The aim is to find, among 12 crystals that contain germanium, a crystal whose minimum direct gap is within 0.1 eV of 3.0 eV. Each candidate is calculated in turn with PBE in SIESTA 5.4.2. Structural relaxation was carried out beforehand with PBEsol.

Known values of mean atomic mass for the candidates are given below.

| candidate | structure | mean atomic mass (u) |
|---|---|---|
| HfTiSiGeO8 | Imm2 | 37.92 |
| ZrGeO4 | P-4m2 | 37.98 |
| SiGeSn2O8 | Imm2 | 38.84 |
| Si7GeC8 | P3m1 | 22.83 |
| Mg2GeSnN4 | Pc | 37.00 |
| Si2GeN4 | Cc | 26.40 |
| GeTe | R3m | 100.11 |
| Si5GeN8 | I-4 | 23.22 |
| Zr2SiGeO8 | Pm | 34.26 |
| ZrSiGeN4 | Pm | 35.42 |
| Si3Ge3N8 | R3 | 29.59 |
| Si3Ge3N8 | Pm | 29.59 |

Earlier results for crystals that contain germanium show that those with a higher mean atomic mass mostly have a smaller minimum direct gap, which guides the choice.

First, Si7GeC8 is calculated, giving 3.3 eV. A higher mean atomic mass should lower the result, so Si3Ge3N8 (R3) (29.59 u) is calculated next, giving 3.1 eV. The search therefore ends here, with this crystal as the one sought.